Finding the biaxial strain in its plane at which Al2GaInSe6 (single layer) reaches a set mean nearest-neighbour distance

Using PET-OMat-S in UPET 0.3.1, I search for the biaxial strain in its plane that gives Al2GaInSe6 (single layer) a mean nearest-neighbour distance of 2.4541 Å, with a tolerance of 0.0010 Å. Runs are possible at 0, +1.2, +2.4 and +3.6 %, and at no settings outside this list.

I start at +3.6 %, which gives 2.4764 Å. So far the result has been too high. Stretching a crystal usually moves its atoms apart, which is why I chose +1.2 % for the next run. The result was 2.4614 Å. A straight line through the last two runs reaches the target at about 0.0 %. The nearest available setting is 0 %, which gives 2.4542 Å. This result is close enough to the target of 2.4541 Å, and I end the search after three runs.